### Matching a target change in volume per atom across silver-doped crystals

This page follows a search among 14 silver-doped crystals for a change in volume per atom of 1.3 %, within 0.1 %. Each candidate gets its own r2SCAN calculation in VASP. The following table gives the distance to the site's neighbours of the candidates, taken from earlier calculations.

```
candidate  crystal structure                      defect  mean distance to neighbours (Å)
NaBiO3                   R-3  Ag-doped, cell of 30 atoms                           2.4584
Na3BiO4                 P2/c  Ag-doped, cell of 32 atoms                           2.4566
CaHg               CsCl type  Ag-doped, cell of 32 atoms                           3.2471
Ta2W2Mo                  R3m  Ag-doped, cell of 35 atoms                           2.8014
RuO2                P4_2/mnm  Ag-doped, cell of 24 atoms                           2.1667
Sr2MgSO6               Fm-3m  Ag-doped, cell of 40 atoms                           2.2063
Co3NiSi8               Pm-3m  Ag-doped, cell of 48 atoms                           2.5037
InN              zinc blende  Ag-doped, cell of 32 atoms                           2.2345
MoN                 P6_3/mmc  Ag-doped, cell of 32 atoms                           2.3289
NaFeO2                  C2/m  Ag-doped, cell of 32 atoms                           2.4171
Al2CuRh                 Pmm2  Ag-doped, cell of 24 atoms                           2.6603
Cu2HgBr4               I-42m  Ag-doped, cell of 35 atoms                           2.6761
LiGaSe2                I-42d  Ag-doped, cell of 32 atoms                           2.6313
CaCdAu2              Heusler  Ag-doped, cell of 32 atoms                           3.0455
```

We choose candidates using a trend from earlier results for silver-doped crystals: where the distance to the site's neighbours is larger, the change in volume per atom is mostly smaller. First comes Ag-doped Ta2W2Mo, with a result of 0.4 %. This is too low, so we move to a crystal with a smaller distance to the site's neighbours: Ag-doped LiGaSe2, with 2.6313 Å. It gives 0.8 %. From the last two points, a straight line gave about 2.4187 Å for the distance to the site's neighbours at the target. Ag-doped NaFeO2, with 2.4171 Å, was nearest among those left and gave 1.5 %. A straight line through the last two results puts the target at a distance to the site's neighbours of about 2.4783 Å. Of the crystals left, Ag-doped NaBiO3 comes nearest, with 2.4584 Å. It gives 0.6 %. We need a higher result, so we take Ag-doped Na3BiO4, with a smaller distance to the site's neighbours of 2.4566 Å. The calculation gives 1.3 %. The search therefore ends with this crystal as the one we are looking for.